The question addressed was which of 11 crystals that contain phosphorus attains a density of states near the Fermi level of 0.38 states/eV per atom, within 0.02 states/eV per atom. The density of states near the Fermi level was calculated successively for single candidates, using optB88-vdW with VASP 6.6.1. Structural relaxation had been performed with PBEsol before the calculations reported here.

The table below gives the previously known mean atomic mass of each candidate.

```
candidate,mean atomic mass (u)
YPbPS (P4/mmm),89.8
SrVP2 (I4/mmm),50.1
LiYAgP2 (Pmmm),53.1
WP2 (C2/m),81.9
MnRhB2P2 (Pm),40.2
CrFeP2 (P-3m1),42.4
WP2 (Cmc2_1),81.9
BaNbMnP2 (I-4m2),69.4
AlGa3Sb2P2 (P3m1),67.7
InAgPI (R3m),95.1
Hg2PF (R3m),112.8
```

Since, for crystals that contain phosphorus, a higher mean atomic mass has mostly been accompanied by a lower density of states near the Fermi level in earlier results, candidates are chosen with this in view.

1. AlGa3Sb2P2 was calculated first, yielding a density of states near the Fermi level of 0.06 states/eV per atom.
2. The value falls short of the target. Accordingly, MnRhB2P2, whose mean atomic mass is lower at 40.2 u, was calculated next and yielded 0.38 states/eV per atom.

This crystal is therefore the one that was sought, and the search is ended.